Suppose we need the band gap of TiWO5 (Pmn2_1) to be 0.96 eV, within 0.03 eV. We find the biaxial strain in the (001) plane that achieves this by calculating with PBE in the unnamed plane-wave code at one setting after another. The calculations can only be run at the following settings: -1.6, -0.8, 0, +0.8 and +1.6 %.

At 0 %, the starting point, the calculation yields 1.23 eV.

The value is too high so far. Since one result says nothing about the direction, we try a second setting, -1.6 %, and obtain 0.97 eV. This meets the target within the tolerance, and the search stops here. All together, two runs were made.